## Tuning the phonon-limited resistivity at 300 K of YB2 (P6/mmm) through the pressure

Using r2SCAN in the unnamed plane-wave code, we search for the pressure at which the phonon-limited resistivity at 300 K of YB2 (P6/mmm) equals 14.0 μΩ cm to within 0.1 μΩ cm. The calculations, however, can be carried out only at 0, 3, 6 and 12 GPa, so any answer has to come from among these settings.

The search opens with a run at 0 GPa, which gives 14.7 μΩ cm. A value that is too high at an end of the range tells us which way to go, since settings exist on one side only. The next step is 3 GPa, and this run gives 14.0 μΩ cm. The run at 3 GPa gives 14.0 μΩ cm, which meets the target, so we stop here after two runs.